### Screening of crystals that contain molybdenum for a chosen c-axis Drude plasma energy

Which of 13 crystals that contain molybdenum has a c-axis Drude plasma energy of 1.93 eV, within 0.20 eV? We calculate c-axis Drude plasma energy for one candidate at a time, at the PBE level with VASP. The table below lists the Fermi velocity of each candidate, known from earlier calculations.

```
candidate	structure	mean Fermi velocity (×10⁵ m/s)
W2Mo	I4/mmm	6.97
TaWMo	I4mm	7.96
W2Mo	P-3m1	7.56
TaNbMo	I4mm	4.98
TaMoN	P3m1	5.37
TiMoC	R3m	2.55
TaMoC2	P-3m1	3.83
MoGe2	I4/mmm	3.88
CoMo	R-3m	4.16
HfMoC	P3m1	2.10
NiRu2Mo	P-6m2	2.85
AlMoN2	P3m1	2.27
TiMoGe	R3m	3.00
```

The choice of candidates relies on a trend from earlier results for crystals that contain molybdenum: a higher Fermi velocity mostly goes with a higher c-axis Drude plasma energy.

First in line is TaMoC2, with a c-axis Drude plasma energy of 4.68 eV. Since the value is too high, HfMoC is tried next, having a lower Fermi velocity of 2.10 ×10⁵ m/s. It yields 2.01 eV. With a result of 2.01 eV, HfMoC reaches the target of 1.93 eV in two runs.